Which of 15 crystals that contain oxygen has a minimum direct gap of 1.1 eV, within 0.2 eV? The minimum direct gap is calculated with PBE in VASP 6.6.1, one candidate at a time. All structures come from an earlier relaxation with PBEsol.

Already known for all candidates is the mean atomic mass, listed here:

| candidate | structure | mean atomic mass (u) |
|---|---|---|
| BeO | P4_2/mnm | 13 |
| ScGaP2O8 | P-4 | 25 |
| LaYO3 | P3m1 | 55 |
| Sr4Sb2O | I4/mmm | 87 |
| Ba3SrZr2Pb2O12 | I4mm | 64 |
| Ba2LaTaO6 | R-3 | 69 |
| SiCO4 | P2 | 17 |
| MgZnCd2O4 | Amm2 | 47 |
| CaCO3 | R-3c | 20 |
| ZrHf3O8 | Pmm2 | 63 |
| BaTiO3 | cubic perovskite | 47 |
| ScCuW2O8 | C2/c | 50 |
| SrMoSnO6 | P312 | 44 |
| ZrSi2O6 | C2 | 27 |
| CaZr2SnO6 | P4/mmm | 44 |

Earlier results for crystals that contain oxygen show that a higher mean atomic mass mostly goes with a smaller minimum direct gap. This guides the choice among these candidates.

First comes SrMoSnO6. The calculated minimum direct gap is 2.2 eV.

Above target. We move to a higher mean atomic mass and calculate LaYO3, at 55 u. This gives 4.4 eV.

LaYO3 does not follow the rule of thumb. Its result lies further from the target. The mean atomic mass is clearly not the only factor, and the search goes on. Since the result is too high, the next choice is Sr4Sb2O, with a higher mean atomic mass of 87 u. The calculation gives 1.0 eV.

This is within the tolerance. The search is complete.